Target: a mean nearest-neighbour distance of 2.0517 Å for SrTaNO2 (Pmc2_1), within 0.0020 Å. I vary the thickness of a film with (010) faces and calculate with PBEsol, using the unnamed code. My choice is limited to 5.7, 11.5, 17.2 and 23 Å.

I begin with 11.5 Å and get 2.0275 Å.
That is below the target. I cannot yet tell the direction, so I run 23 Å as well. Result: 2.0523 Å.
This is close enough to 2.0517 Å. The search ends after two runs.